We want the change in volume per atom of NiHg4 (Im-3m) to come to −4.984 %, within 0.300 %, and ask which pressure achieves this. The answer comes from PET-OMat-S calculations in UPET 0.3.1. Only the settings 1.5, 3, 4.5 and 6 GPa are open to calculation, and no values in between can be tried.

Our first calculation is made at 6 GPa. It gives −8.594 %. Starting at an end of the range gave a value that was too low. That leaves a single direction to search in, and the next choice is 4.5 GPa. It yields −6.913 %. Drawing a straight line through the last two results, we expect the target at roughly 2.8 GPa. We run at 3 GPa, the closest available setting, and obtain −5.048 %. This is within the tolerance, and the search ends here after three runs.